We calculate the minimum optical phonon frequency of NbAs (I4_1md) with vdW-DF3-opt2 in Quantum ESPRESSO at several values of the biaxial strain in the (110) plane, and stop when it reaches 149.14 cm⁻¹ within 0.30 cm⁻¹. At present the workflow accepts just the settings -2, -1, 0, +1 and +2 %.

The first result is 147.14 cm⁻¹, at 0 %.

We are below the target, but one result cannot show the direction. A second run at -2 % gives 149.77 cm⁻¹.

The target lies between the results at -2 % and 0 %, so we run -1 % next, which lies between them. It gives 149.10 cm⁻¹.

This falls within the tolerance, which completes the search in three runs.

We interpolate between the runs and find that 149.14 cm⁻¹ exactly corresponds to about -1.06 %.

We list the runs from this report in the table below, keeping the order in which they were made.

```
strain (%)  min. optical phonon at Γ (cm⁻¹)
0                                    147.14
-2                                   149.77
-1                                   149.10
```